The task is to find the biaxial strain in the (0001) plane at which GaInP2 (R3m) has a maximum zone-centre phonon frequency without LO shift of 348.0 cm⁻¹. A result within 0.6 cm⁻¹ counts. We use GFN1-xTB in tblite. Keep in mind that we cannot pick any setting we like. Runs exist for -0.75, 0, +0.75 and +1.5 % and nothing else.

First try: 0 %. This gives 343.9 cm⁻¹. The result lies below the target. One run gives no direction, so we test +0.75 %. That gives 339.8 cm⁻¹. From a straight line through the last two results, we expect the target near -0.75 %. The nearest setting on offer is -0.75 %. There we get 348.0 cm⁻¹. The result lies within the tolerance. The search is over after three runs.